## Target electron affinity: a search through films with (11-20) faces

Which of 15 films with (11-20) faces reaches an electron affinity of 3.094 eV? A deviation of up to 0.060 eV is accepted. The candidates are calculated one after the other, using PBEsol in GPAW 26.7.0. Earlier calculations give the band gap for every candidate. The table lists them.

| candidate | crystal structure | film | band gap (eV) |
|---|---|---|---|
| LiNbS3(11-20) | R-3 | 12.3 Å | 1.0 |
| Cd3TeSeS(11-20) | P3m1 | 6.5 Å | 1.5 |
| GaBSbAs(11-20) | R3m | 7.7 Å | 0.5 |
| Pb2TeS(11-20) | P3m1 | 4.3 Å | 1.1 |
| MgHgSe2(11-20) | R3m | 6.4 Å | 1.4 |
| Sr4Ca6S5F10(11-20) | – | 10 Å, Sr at the surface | 2.8 |
| AlInSbP(11-20) | P3m1 | 8.5 Å | 1.3 |
| InBiTe2(11-20) | R-3m | 9.0 Å | 0.2 |
| ZnS(11-20) | wurtzite | 5.7 Å | 2.8 |
| SiGe3(11-20) | R3m | 7.9 Å, H-capped | 1.1 |
| GaInN2(11-20) | P3m1 | 10.1 Å | 0.8 |
| NaInSe2(11-20) | R-3m | 6.0 Å | 1.0 |
| LiAgCl2(11-20) | R-3m | 5.6 Å | 2.2 |
| TiSiC2(11-20) | R3m | 7.9 Å | 0.7 |
| ZnSnTeC(11-20) | R3m | 7.6 Å | 0.5 |

The choice of candidates relies on earlier results for films with (11-20) faces. There, the electron affinity mostly falls as the band gap rises. Those with a larger band gap mostly have a smaller electron affinity.

NaInSe2(11-20) is calculated first. It gives 3.747 eV. The value lies above the target. So the next candidate should have a larger band gap. Cd3TeSeS(11-20) is chosen, at 1.5 eV. Its result is 4.036 eV. Cd3TeSeS(11-20) did not bring the result closer. The band gap is only a rough guide. Since the value is too high, LiAgCl2(11-20) follows. Its band gap of 2.2 eV is larger. The calculation gives 3.113 eV. This crystal matches the target of 3.094 eV. The search is complete after three runs.